Biaxial strain in the (001) plane required for a target strain normal to the plane in GeO2 (rutile)

At which biaxial strain in the (001) plane does the strain normal to the plane of GeO2 (rutile) come to 0.43 %, within 0.06 %? Calculations with PBE in GPAW are used to answer this. Only the following settings can be computed: -1, -0.5, +0.5 and +1 %.

At -0.5 %, the first calculation gives 0.31 %. So far the result is too low. It is known that a crystal that is stretched in a plane usually gets thinner across it. This points to -1 % as the next setting, and it gives 0.63 %. No setting meets the target. -1 % and -0.5 % are neighbouring settings whose results bracket 0.43 %, but neither lies within the tolerance. The closer one is -0.5 %, with 0.31 %. A straight line between the two results reaches 0.43 % at about -0.69 %.